### A target change in volume per atom among bismuth-doped crystals

This search goes through 10 bismuth-doped crystals for a change in volume per atom of 5.779 %, within 0.200 %. PBE calculations in VASP treat one candidate at a time. Earlier calculations give the distance to the site's neighbours of each candidate:

```
candidate  crystal structure                      defect  mean distance to neighbours (Å)
HfGeO4                P6_3mc  Bi-doped, cell of 36 atoms                             2.10
Y2Hf2O7                Fd-3m  Bi-doped, cell of 44 atoms                             2.25
Si3N4                   P31c  Bi-doped, cell of 28 atoms                             2.15
ZnTe             zinc blende  Bi-doped, cell of 32 atoms                             2.68
SnPbSe2                 R-3m  Bi-doped, cell of 28 atoms                             3.02
NbO2                  I4_1/a  Bi-doped, cell of 24 atoms                             2.30
Au5Sn                    R32  Bi-doped, cell of 24 atoms                             3.06
SnPbSeS                 Pmm2  Bi-doped, cell of 32 atoms                             3.15
Si2GeC                  P3m1  Bi-doped, cell of 36 atoms                             2.57
W3Si5Ge                 Fmm2  Bi-doped, cell of 27 atoms                             2.77
```

The choice is guided by earlier results for bismuth-doped crystals: where the distance to the site's neighbours is larger, the change in volume per atom is mostly smaller. Bi-doped ZnTe comes first. Its change in volume per atom is 0.475 %. Since the value is too low, Bi-doped Si3N4 is tried next for its smaller distance to the site's neighbours of 2.15 Å. It gives 5.674 %. This crystal meets the target of 5.779 %, and the search ends after two runs.